The aim is to find, among 9 crystals of space group P4_2/mnm that contain oxygen, a crystal with a shear modulus of 33.0 GPa, accepted within 3.0 GPa. Each candidate is calculated separately with PET-OMat-S, using UPET 0.3.1.

Previous calculations have determined the volume per atom of each candidate. These values are collected in the table below.

```
candidate	volume per atom (Å³)
TiO2	10.702
SiO2	8.050
MgO	12.780
CaTa2O6	12.895
Ta2PtO6	12.513
Ta2PdO6	12.410
Ta2ZnO6	11.865
HfNb2O6	12.483
ZnO	12.983
```

Among crystals of space group P4_2/mnm that contain oxygen, a larger volume per atom has mostly gone with a lower shear modulus in earlier results. This trend guides the choice of candidates. The first calculation is for MgO. Its shear modulus comes out as 40.1 GPa. To bring the value down, the next candidate should have a larger volume per atom. The choice is ZnO, at 12.983 Å³, which gives 35.0 GPa. This crystal is the one that was looked for, so the search ends here.